Finding the pressure that gives AlBPN (P3m1) a chosen minimum direct gap

For AlBPN (P3m1), we search for the pressure that brings the minimum direct gap to 1.32 eV, allowing a deviation of 0.01 eV. All runs use PBEsol in CP2K. Only the following settings are available for runs: 0, 2, 4 and 8 GPa.

We begin at 0 GPa and obtain 1.23 eV. An initial calculation at the limit of the range gave a value below the target. Only settings in one direction are therefore left, and 2 GPa follows with 1.27 eV.

The linear estimate from the last two runs is about 4.5 GPa. The nearest setting we can use is 4 GPa, and it yields 1.31 eV. This result is close enough to the target of 1.32 eV, and we stop here after three runs.